Tuning the film height of ZrS2 (single layer) by biaxial strain in its plane

To find the biaxial strain in its plane at which ZrS2 (single layer) had a film height of 2.565 Å, within 0.006 Å, a series of GFN1-xTB calculations was run in tblite. Runs were possible at -1.5, -0.75, 0, +0.75 and +1.5 % and at no intermediate or further settings.

The first run, at 0 %, gave 2.609 Å. The value was too high. Since one run alone did not show which way to go, a second run followed at +1.5 %, giving 2.551 Å. The results at 0 % and +1.5 % bracketed the target, and a run at +0.75 %, between them, gave 2.580 Å. The target of 2.565 Å lay between the results for +0.75 % and +1.5 %, which were neighbouring settings, but neither result was within the tolerance. The closer of the two was +1.5 %, with 2.551 Å. A straight line between the two results reached the target at about +1.14 %.